### Which of the crystals that contain sulfur has the wanted elastic constant C12

This search runs through 15 crystals that contain sulfur, one calculation at a time, until one has an elastic constant C12 of 56.33 GPa, within 2.00 GPa. All calculations use MACE-MPA-0 in MACE. The table below gives the mean nearest-neighbour distance for each candidate, taken from earlier calculations.

```
candidate  structure  mean nearest-neighbour distance (Å)
In2TeS          R-3m                                 2.96
Al2GaInS6      P-3m1                                 2.42
CeTiS2          R-3m                                 2.59
Be4TeS7        F-43m                                 2.13
InCdSbS          R3m                                 2.65
Cs4SeS          R-3m                                 3.59
V2HgS4        spinel                                 2.46
Au8SO3         P-42m                                 2.10
TaS           I4_1md                                 2.50
ZnHg2S3         P3m1                                 2.47
CdPbSeS          R3m                                 2.86
Mg4Te2SeS       P3m1                                 2.63
Sc2Ni3S2        R-3m                                 2.34
Zn2Cd2SO3     P4/mmm                                 2.22
MgZnCd2S4       P3m1                                 2.45
```

Previous results for crystals that contain sulfur point to a pattern. Those with a larger mean nearest-neighbour distance tend to have a lower elastic constant C12, and this pattern steers the search.

For InCdSbS, tried first, the elastic constant C12 is 32.25 GPa. The last result lies below the target, which calls for a smaller mean nearest-neighbour distance. The candidate MgZnCd2S4, at 2.45 Å, yields 44.88 GPa. Joining the last two results with a straight line points to a mean nearest-neighbour distance near 2.27 Å. The closest remaining candidate is Zn2Cd2SO3, at 2.22 Å, which yields 71.21 GPa. A linear estimate from the two latest results suggests a mean nearest-neighbour distance of roughly 2.35 Å. Among those not yet tried, Sc2Ni3S2 is nearest, with 2.34 Å. Its result is 57.27 GPa. This is close enough to the target of 56.33 GPa, so this crystal is the one the search was looking for, found after four runs.